The aim was to find, among 12 crystals that contain antimony, a crystal with a band gap of 0.887 eV within 0.040 eV. Calculations used r2SCAN+D3(BJ) in GPAW, one candidate after another. The crystal structures had been relaxed beforehand with PBE.

Below, the candidates are listed with their known mean atomic mass.

| candidate | structure | mean atomic mass (u) |
|---|---|---|
| Al2SbAs | R3m | 62.7 |
| AlBSbAs | R3m | 58.6 |
| Ga2SbAs | R3m | 84.0 |
| Al5GaSb3As2P | Pm | 62.6 |
| Al6Sb2AsP3 | C2 | 47.8 |
| AlBSbAs | Pmm2 | 58.6 |
| GaSb | zinc blende | 95.7 |
| GaBSbAs | R3m | 69.3 |
| AlGaBiSb | P3m1 | 106.9 |
| Ga6BiSbAs4 | P-4m2 | 87.4 |
| Al2SbP | P-4m2 | 51.7 |
| Ga3Sb2P | I-4m2 | 80.6 |

For crystals that contain antimony, earlier results show that the band gap is mostly smaller where the mean atomic mass is higher. The search made use of this.

1. Al2SbP was calculated first. It gives 0.953 eV.
2. The result exceeds the target. AlBSbAs (R3m), with its higher mean atomic mass of 58.6 u, gives 0.961 eV.
3. For AlBSbAs (R3m), the value went the wrong way. The mean atomic mass alone does not decide the result. To lower the result, we chose Al2SbAs, whose mean atomic mass is higher (62.7 u). This gives 0.805 eV.
4. The value is too low. The next candidate, Al5GaSb3As2P, has a lower mean atomic mass of 62.6 u and gives 0.903 eV.

Its value matches 0.887 eV within the tolerance, so this crystal is the one we looked for.